Searching crystals of space group Pm-3m for a wanted volume per atom

Which of 12 crystals of space group Pm-3m has a volume per atom of 15.89 Å³, within 0.80 Å³? To find out, we calculate the volume per atom with SevenNet-0 in SevenNet, one candidate at a time. We do not need to calculate the mean atomic mass, because it is already known for all candidates, and the table lists it.

<table>
<tr><th>candidate</th><th>mean atomic mass (u)</th></tr>
<tr><td>Mg3GaN</td><td>31</td></tr>
<tr><td>Sc3InN4</td><td>38</td></tr>
<tr><td>CeB6</td><td>29</td></tr>
<tr><td>Al4As3P</td><td>45</td></tr>
<tr><td>Lu3ZrS4</td><td>93</td></tr>
<tr><td>Ca3SbAs</td><td>63</td></tr>
<tr><td>NiPd3Si8</td><td>50</td></tr>
<tr><td>YAl3N4</td><td>28</td></tr>
<tr><td>MgNi3C</td><td>42</td></tr>
<tr><td>Ca4Te3Se</td><td>78</td></tr>
<tr><td>Mg3SnO4</td><td>32</td></tr>
<tr><td>Sn3PbS4</td><td>86</td></tr>
</table>

Our choice was guided by earlier results for crystals of space group Pm-3m, which show that those with a higher mean atomic mass mostly also have a larger volume per atom.

The first candidate is YAl3N4, and its volume per atom comes out as 10.81 Å³. The result is below the target. Following the rule of thumb, we turn to a higher mean atomic mass and try MgNi3C (42 u), which gives 11.07 Å³. Since we are below the target, we look for a higher mean atomic mass. For NiPd3Si8 it is 50 u, and the result is 15.87 Å³. This crystal is therefore the one we set out to find, with 15.89 Å³ as the target, and no further candidates needed checking.